At which biaxial strain in the (010) plane does the minimum direct gap of BN (Fmm2) come to 4.213 eV, within 0.020 eV? Calculations with LDA in VASP 6.6.1 answer this. The data set covers 0, +1.5, +3 and +4.5 % and no intermediate settings.

Starting at 0 % gives a value of 4.416 eV.

Starting from an end of the range produced a value that was too high, so all remaining candidates lie on one side. Next in line is +1.5 %, with a result of 4.310 eV.

By a linear estimate from the last two runs, the target lies at about +2.9 %. Running at +3 %, the nearest available setting, gives 4.202 eV.

That result is close enough to 4.213 eV, and the search stops after three runs.